The task is to find the biaxial strain in the (001) plane at which the mean nearest-neighbour distance of CsAgF3 (I4/mcm) reaches 2.363 Å, within 0.001 Å. We answer this with vdW-DF-cx calculations in SIESTA. Runs are limited to 0, +0.8, +1.6 and +2.4 %, and no other setting can be chosen.

A first run at 0 % yields 2.372 Å. With the first result too high and the first setting already at the edge of the range, there is only one direction left to search. Running +0.8 % next gives 2.362 Å. With that, the target is reached within the tolerance and the workflow stops. If one interpolates between the runs, 2.363 Å itself falls at about +0.720 %.